Al2Ga3As4P (R3m): strain along [0001] under uniaxial stress required for a given density

Calculations with GFN1-xTB in tblite 0.8.0 are used to find the strain along [0001] under uniaxial stress at which the density of Al2Ga3As4P (R3m) equals 4.383 g/cm³ to within 0.005 g/cm³. The available settings are limited to -2, -1, 0, +1 and +2 %, and no runs are possible in between.

Starting at 0 %, the result is 4.338 g/cm³.

Status: the value is too low. It is known that stretching a crystal usually lowers its density. Setting −2 % lies on the side this indicates, and its result is 4.383 g/cm³. This agrees with the target within tolerance, which ends the search.